For Zn7HgTe8 (Pm), the biaxial strain in the (010) plane giving a density of 5.83 g/cm³ within 0.02 g/cm³ is located with PBEsol calculations in VASP. Results can be obtained at -1.5, 0, +1.5 and +3 % and at no intermediate or additional settings.

The first run, at 0 %, gives 6.07 g/cm³. It is known that stretching a crystal usually lowers its density. With the current value too high, +1.5 % was therefore chosen next, and 5.95 g/cm³ was obtained. Linear estimation from the last two runs gives about +3.0 %. The run is made at +3 %, the closest available, with the result 5.84 g/cm³. This result lies within the tolerance of the target value, so no further runs were made.

The table below gives every run described above, in the sequence in which the runs were carried out.

```
strain (%)  density (g/cm³)
0                      6.07
1.5                    5.95
3                      5.84
```